Finding the thickness of a hydrogen-capped film with (110) faces that gives SiGe (zinc blende) a set minimum direct gap

Task: find the thickness of a hydrogen-capped film with (110) faces at which the minimum direct gap of SiGe (zinc blende) reaches 1.66 eV within 0.03 eV, using HSE06@PBE calculations in GPAW 26.7.0. The crystal structures were relaxed beforehand with PBEsol. Runs are possible only at 5.9, 7.9, 9.8 and 11.8 Å.

The run at 7.9 Å comes out at 1.85 eV.

Too high, but which way to go is not yet known. At 11.8 Å: 1.58 eV.

Between 7.9 Å and 11.8 Å the target is crossed. At 9.8 Å: 1.68 eV.

This is within the tolerance of the target, so the search ends.